**A target ionisation energy among films that contain calcium**

The aim is an ionisation energy of 5.3 eV (within 0.2 eV) among 15 films that contain calcium. HSE06@PBE calculations in GPAW 26.7.0 treat one candidate at a time. All structures had previously been relaxed at the PBEsol level. Earlier calculations give the band gap of each candidate, as listed below.

| candidate | crystal structure | film | band gap (eV) |
|---|---|---|---|
| CaCd2Sb2(10-11) | P-3m1 | 10.6 Å | 1.05 |
| CaGeN2(110) | I-42d | 3.8 Å | 2.69 |
| Ca2BrN(11-20) | R-3m | 5.5 Å | 1.49 |
| Rb2CaH4(001) | I4/mmm | 21.9 Å | 4.16 |
| CaCdF4(100) | C2/m | 12.5 Å | 6.49 |
| CaICl(111) | – | 8 Å, I at the surface | 5.59 |
| Ca2IN(11-20) | R-3m | 7.5 Å | 2.26 |
| CaZn2Sb2(0001) | – | 8 Å, Zn at the surface | 0.90 |
| CaMg2Bi2(11-20) | P-3m1 | 4.7 Å | 1.69 |
| CaPbTe2(11-20) | – | 9 Å, Te at the surface | 1.97 |
| CaBrCl(111) | – | 8 Å, Br at the surface | 6.24 |
| SrCaF4(11-20) | R-3m | 4.0 Å | 7.91 |
| CaCl2(110) | fluorite | 9.4 Å | 5.89 |
| CaSO4(110) | F-43m | 9.0 Å | 5.79 |
| BaCa2F6(10-10) | P-3m1 | 10.5 Å | 7.67 |

Earlier results for films that contain calcium indicate that those with a larger band gap mostly have a higher ionisation energy, which is used to guide the search.

Starting with CaCd2Sb2(10-11) yields 4.6 eV. A larger band gap is needed, and CaPbTe2(11-20) (1.97 eV) is calculated next, returning 4.9 eV. Following a straight line through the last two results points to a band gap of roughly 3.20 eV. The nearest candidate, CaGeN2(110) with 2.69 eV, gives 5.2 eV. With this, the crystal sought is found after three runs.